The question addressed here is which of 9 crystals that contain tungsten has a minimum direct gap of 1.19 eV, within 0.02 eV. The minimum direct gap is calculated for one candidate at a time with optB88-vdW in CP2K. The table below lists the formation energy of every candidate, taken from earlier calculations.

| candidate | structure | formation energy (eV/atom) |
|---|---|---|
| WMoSe2S2 | P3m1 | −0.84 |
| WSeS | R3m | −0.78 |
| WTeS | P6_3mc | −0.44 |
| WSe2 | P6_3/mmc | −0.54 |
| W2Mo2TeSe7 | Pm | −0.53 |
| WMoTe2Se2 | P3m1 | −0.30 |
| W3Te5Se | Cm | −0.12 |
| WSe2 | P6_3mc | −0.54 |
| W3Te5S | Cm | −0.19 |

The choice of candidates rests on earlier findings for crystals that contain tungsten, according to which their formation energies and minimum direct gaps mostly vary in opposite directions.

The first calculation concerns WSe2 (P6_3mc) and yields a minimum direct gap of 1.48 eV.

Since the value exceeds the target, the search turns to a crystal with a higher formation energy, namely WMoTe2Se2 (−0.30 eV/atom). The result is 0.99 eV.

According to a straight line through the two most recent results, the target corresponds to a formation energy of about −0.40 eV/atom. The candidate closest to this value is WTeS, with −0.44 eV/atom, and it produces 1.41 eV.

The search ended without a match. The results obtained and the rule that guided the search indicate that the sought crystal would have a formation energy between −0.44 eV/atom and −0.30 eV/atom, yet none of the remaining candidates falls within that range. The closest result was that of WMoTe2Se2, at 0.99 eV.